In this section, the strain along [010] under uniaxial stress was sought at which the mean nearest-neighbour distance of CaYAl8 (Cmmm) reached 2.723 Å to within 0.001 Å. The runs were made with PBE in Quantum ESPRESSO. No settings other than -1.2, 0, +1.2 and +2.4 % could be used for the runs.

The search began at 0 %, where the value came out at 2.717 Å. Because stretching a crystal usually moves its atoms apart, and the value up to this point was too low, +1.2 % was taken as the next setting. It yielded 2.723 Å. The result was therefore close enough to the target of 2.723 Å, and no further runs were made.